**Finding a crystal with the right ionisation energy among films that contain hafnium**

Which of these 15 films that contain hafnium has an ionisation energy of 7.04 eV, give or take 0.10 eV? We go through them one by one, computing the ionisation energy with PBE in VASP 6.6.1. Here is the band gap for each candidate, taken from earlier calculations:

```
candidate       crystal structure                    film  band gap (eV)
HfC(0001)                P6_3/mmc                   9.3 Å          0.462
HfWO4(100)                 Pmn2_1                   6.1 Å          0.262
HfCdO3(001)                  C2/m                  14.1 Å          2.550
HfSnO4(100)               P-42_1m                   4.8 Å          2.290
HfVO4(010)                     Pc                   9.9 Å          0.161
Li2HfN2(10-11)              P-3m1                   7.5 Å          0.952
ZrHfTi2O8(100)               Imm2                  10.1 Å          1.717
HfO2(100)                  Pca2_1                  13.2 Å          4.150
HfSiC2(11-20)              P6_3mc                   6.6 Å          0.932
Sr2HfTiO6(100)               I4/m                   5.7 Å          3.484
HfGeO4(001)                I4_1/a                   5.3 Å          3.216
Hf5S2O8(001)                    –  13 Å, S at the surface          2.692
Hf2SN2(11-20)            P6_3/mmc                   3.6 Å          1.349
HfTiS4(010)                    Pc                  12.4 Å          0.992
ZrHfO4(110)                I4_1/a                   5.4 Å          2.880
```

Earlier results for films that contain hafnium show that a larger band gap mostly goes with a higher ionisation energy, and we use that to pick the next candidate.

First up is HfSnO4(100), which gives 7.78 eV. The value lies above the target. A crystal with a smaller band gap should help, so ZrHfTi2O8(100) (1.717 eV) is next, giving 7.10 eV. That settles it: this crystal is the one we were looking for.